The search covers 11 crystals that contain sodium. Sought: a band gap of 2.744 eV within 0.200 eV, calculated with BLYP in VASP 6.6.1, one candidate per run. Before these calculations, each structure was relaxed with PBEsol.

Known in advance for all candidates: the mean atomic mass.

| candidate | structure | mean atomic mass (u) |
|---|---|---|
| NaLiIn2Se4 | C222_1 | 71.93 |
| Na2Ag2Sb4Se7S | Cm | 83.35 |
| NaLi3Cl4 | Pm-3m | 23.20 |
| NaLiAl2Se4 | C222_1 | 49.97 |
| NaLiCl2 | P4/mmm | 25.21 |
| Na4Sb4Se7S | R3m | 72.74 |
| Na3LiCl4 | Pm-3m | 27.21 |
| NaBiO3 | R-3 | 55.99 |
| Na5BrCl4 | R-3m | 33.67 |
| NaAg3Sb4Se7S | R3m | 88.66 |
| Na3AgSb4Se7S | Cm | 78.05 |

The choice of candidate relies on earlier results for crystals that contain sodium, in which a higher mean atomic mass mostly came with a smaller band gap.

1. The first candidate, Na2Ag2Sb4Se7S, gives 0.000 eV.
2. Being below the target, this result points to a crystal with a lower mean atomic mass. NaBiO3, whose mean atomic mass is 55.99 u, gives 1.245 eV.
3. Since the value is below the target, NaLiAl2Se4 follows, with its lower mean atomic mass of 49.97 u. It gives 2.686 eV.

With 2.686 eV, NaLiAl2Se4 meets the target. Runs made: three runs.